## Which biaxial strain in the (001) plane gives CoNi3Si8 (Pmmm) the wanted density

Finding the biaxial strain in the (001) plane at which the density of CoNi3Si8 (Pmmm) is 4.76 g/cm³, within 0.01 g/cm³, took several PBE calculations in VASP, which I describe below. The settings open to us are -2, -1, 0, +1 and +2 %, and no other values can be run.

The first setting was 0 %, with a result of 4.82 g/cm³. Since the value was too high and stretching a crystal usually lowers its density, the sensible next step was +2 %. It gave 4.70 g/cm³. On a straight line through the previous two points the target falls at about +1.0 %. Taking the nearest setting, +1 %, gave 4.76 g/cm³. Since this lies within the tolerance, the search was complete after three runs.